To find a crystal among 10 crystals that contain phosphorus with a maximum zone-centre phonon frequency without LO shift of 452.90 cm⁻¹ to within 20.00 cm⁻¹, sequential PBEsol+D3 calculations were carried out in SIESTA. Prior calculations supplied the bulk modulus for the candidates, which is tabulated as follows.

| candidate | structure | bulk modulus (GPa) |
|---|---|---|
| AlInBiP | P3m1 | 54 |
| Sr2Au2AsP | P-6m2 | 64 |
| InP | zinc blende | 67 |
| Al3AsP2 | Imm2 | 82 |
| SiBPN4 | R3 | 204 |
| GaP | zinc blende | 82 |
| AlP | zinc blende | 87 |
| Al3SbAsP | P3m1 | 69 |
| In3AsP2 | Imm2 | 64 |
| BP | zinc blende | 163 |

Previous results on crystals that contain phosphorus showed the bulk modulus and the maximum zone-centre phonon frequency without LO shift mostly rising together, those with a higher bulk modulus having a higher maximum zone-centre phonon frequency without LO shift. This guided the search. For Al3SbAsP, calculated first, the maximum zone-centre phonon frequency without LO shift came out as 426.10 cm⁻¹. To raise the result, we selected GaP, whose bulk modulus of 82 GPa was higher, and obtained 368.22 cm⁻¹. Contrary to the guiding tendency, the result for GaP moved away from the target. Factors other than the bulk modulus evidently played a role, and the search continued. As the result was too low, AlP followed, with a higher bulk modulus of 87 GPa. It gave 449.81 cm⁻¹. The search among crystals ended here, as this candidate matched the target within the tolerance.